Searching crystals with the rock-salt structure for a given lattice parameter a

The workflow calculates the lattice parameter a of 12 crystals with the rock-salt structure, one at a time. It stops when a result lies within 0.06 Å of 5.45 Å. The calculations use LDA in VASP.

The search uses the known mean atomic mass of each candidate, given below.

| candidate | mean atomic mass (u) |
|---|---|
| InAs | 95 |
| RbBr | 83 |
| TiH | 24 |
| VN | 32 |
| InP | 73 |
| BP | 21 |
| HgS | 116 |
| CdS | 72 |
| ScS | 39 |
| CeN | 77 |
| BN | 12 |
| BAs | 43 |

For crystals with the rock-salt structure, earlier results show a trend. Where the mean atomic mass is higher, the lattice parameter a is mostly larger. The choice of candidates follows this trend.

1. The first calculation is for TiH. The lattice parameter a is 4.10 Å.
2. The target is higher than this result. The next choice is CeN, whose mean atomic mass is higher, at 77 u. It gives 4.97 Å.
3. Fitting a straight line to the last two results gives a mean atomic mass of about 106 u. Of the candidates left, HgS is closest, with 116 u. It yields 5.42 Å.

HgS gives 5.42 Å. This meets the target of 5.45 Å. The search took three runs.